Here we want to know what biaxial strain in the (0001) plane brings the mean nearest-neighbour distance of ZnAl2 (P-3m1) to 2.79 Å, within a tolerance of 0.01 Å. Each step is a calculation with r2SCAN using GPAW 26.7.0. For this question, the allowed settings are -3, -2, -1 and 0 %. A run at any other setting is not possible.

At -2 %, the first run comes out at 2.74 Å.

So far the value is too low. Since stretching a crystal usually moves its atoms apart, the next setting should lie on the side this points to, so we try -1 %. It gives 2.77 Å.

Using a straight line through the two latest results, the estimate is about -0.3 %. The closest setting we can use is 0 %, and it yields 2.79 Å.

We are now within the tolerance, which ends the search after three runs.

The table below lists every run described above, in the order in which it was made.

```
strain (%),mean nearest-neighbour distance (Å)
-2,2.74
-1,2.77
0,2.79
```